Finding the biaxial strain in the (001) plane that gives Sr2HfSnO6 (I4/m) a chosen band gap

Using PBEsol in GPAW, we search for the biaxial strain in the (001) plane at which the band gap of Sr2HfSnO6 (I4/m) equals 4.24 eV, give or take 0.05 eV. Calculations are available only at -3, -1.5, 0, +1.5 and +3 %, so the answer has to be one of these settings.

The search opens with a run at 0 %, which gives 4.14 eV.

This is too low, and a single run does not tell us which way to move, so a second run is made at −1.5 %. It gives 4.37 eV.

The target of 4.24 eV lies between the results for −1.5 % and 0 %, which are neighbouring settings, but neither result is within the tolerance. The closer of the two is 0 %, at 4.14 eV. A straight line between them would reach the target at about −0.7 %.